Finding the share of Te replaced by S at which Bi2Sb2Te3Se3 (Cm) reaches a chosen density

The task is to find the share of Te replaced by S at which Bi2Sb2Te3Se3 (Cm) has a density of 6.91 g/cm³, to within 0.03 g/cm³, using calculations with PET-MAD-S 1.6+D3(BJ) in UPET 0.3.1. Keep in mind that runs are available only at 0, 33.3, 66.7 and 100 %, so the answer has to be one of these values.

At 66.7 %, where we start, the calculation gives 6.44 g/cm³. That is below the target, but one point is not enough to know in which direction to move. A second run at 33.3 % gives 6.61 g/cm³.

Since the last step helped but fell short, we take a further step to 0 %. The result is 6.91 g/cm³. Since the value now falls within the tolerance, no further runs are needed, and the search finishes after three runs.